At which strain along [0001] under uniaxial stress does the uniaxial stress of MgZnSe2 (R-3m) reach −1.48 GPa, within 0.20 GPa? Calculations with PBE in Quantum ESPRESSO 7.5 answer this. Runs are possible only at -2, -1, +1 and +2 %.

First run: −1 %. Result: −1.02 GPa. The value so far is too high. We know that more stretching needs more tensile stress. So the next setting is −2 %. It gives −2.13 GPa. The results for −2 % and −1 % bracket −1.48 GPa. Both miss the tolerance. We report −1 % as the closest, with −1.02 GPa. A straight line through the two results gives about −1.4 % for the target.